In this section, the biaxial strain in the (100) plane was sought at which the mean nearest-neighbour distance of TiSi2O6 (C222) reached 1.6191 Å to within 0.0005 Å. The runs were made with rigid-ion Morse in LAMMPS. No settings other than -2.25, -1.5, -0.75 and 0 % could be used for the runs.

The value obtained in the first run, at 0 %, was 1.6228 Å.

So far the result had been too high. It is known that stretching a crystal usually moves its atoms apart. The search therefore moved to −1.5 %, and this gave 1.6160 Å.

A straight line through the last two runs reached the target at about −0.82 %. The nearest available setting was −0.75 %, which gave 1.6193 Å.

It fell within the tolerance, so the search stopped at this point.